Screening crystals of space group Fmmm for a target shear modulus

Which of 14 crystals of space group Fmmm has a shear modulus of 120.50 GPa, within 3.00 GPa? The shear modulus is calculated with EAM in LAMMPS, one candidate at a time. Earlier calculations provide the mean nearest-neighbour distance of every candidate, listed below.

```
candidate  mean nearest-neighbour distance (Å)
Fe2Co3Ni3                                2.508
TaW6                                     2.740
AgMo4                                    2.716
TiW6                                     2.732
W6Mo                                     2.739
TiW4                                     2.730
AgW6                                     2.733
Fe2Co3Pt3                                2.583
Fe5Co2                                   2.458
Ta2Mo3                                   2.743
AgW2                                     2.729
Fe2Co3Pd3                                2.621
Ti2W5                                    2.729
AlW6                                     2.732
```

Earlier results for crystals of space group Fmmm show that a larger mean nearest-neighbour distance mostly goes with a higher shear modulus. This guides the choice among the candidates.

For AgMo4, the first candidate, the shear modulus is 87.36 GPa. This is too low, so a crystal with a larger mean nearest-neighbour distance comes next: TaW6, with 2.740 Å. It gives 140.37 GPa. A straight line through the last two results puts the target at a mean nearest-neighbour distance of about 2.731 Å. Of those left, TiW4 comes nearest (2.730 Å) and gives 118.81 GPa. This crystal meets the target 120.50 GPa within the tolerance and ends the search after three runs.